## Finding the pressure that gives Y2C (R-3m) a target mean nearest-neighbour distance

At which pressure does the mean nearest-neighbour distance of Y2C (R-3m) reach 2.4564 Å, within 0.0020 Å? I answer this with PW91 calculations in VASP. The available settings are 0, 1.5, 3, 4.5 and 6 GPa, and I have no runs between them.

At 1.5 GPa, the first result is 2.4664 Å.

The last result was too high. Since pressure usually brings the atoms closer together, the target lies toward 3 GPa, and that run gave 2.4554 Å.

This falls within the tolerance, so I ended the search.

Exactly 2.4564 Å would correspond to about 2.86 GPa, interpolated between the runs.